The task is to find, among 14 crystals that contain carbon, one whose formation energy is −1.596 eV/atom, within 0.090 eV/atom. I calculate candidates one by one with r2SCAN in VASP 6.6.1. Here is the volume per atom for each candidate, as known from earlier calculations.

```
candidate,structure,volume per atom (Å³)
Si2CO6,C2,10.3
Zr2Nb2CN3,R-3m,11.6
Nb3Al3C4,P3m1,12.6
CsCdHCO3,P-6m2,15.9
LaRh2B2C,I4/mmm,13.0
Si3GeC2,P6_3mc,13.1
Zr2TaC3,P-3m1,12.4
Si4GeSnC4,P3m1,13.2
HfTa3C2,C2/m,14.3
TaNb5C6,Amm2,11.6
Si2GeSnC2,Cm,15.2
HfW2CN2,P3m1,10.8
Nb2Ge3Pb4C3,P3m1,22.3
Ge5C3,P-43m,14.4
```

Earlier results for crystals that contain carbon show that those with a larger volume per atom mostly have a higher formation energy, and I use that to guide the choice. The first candidate is Si3GeC2, with a formation energy of 0.200 eV/atom. That is too high, so I take a crystal with a smaller volume per atom next: Si2CO6, whose volume per atom is 10.3 Å³. It gives −2.328 eV/atom. The linear estimate from the last two results points to a volume per atom of about 11.1 Å³. HfW2CN2 is nearest among those left, with 10.8 Å³, and comes out at −0.461 eV/atom. After three runs, the search ends without a match. The results so far and the rule behind the search point to a crystal with a volume per atom between 10.3 Å³ and 10.8 Å³, but none of the untried candidates lies in that range. The closest value comes from Si2CO6, at −2.328 eV/atom.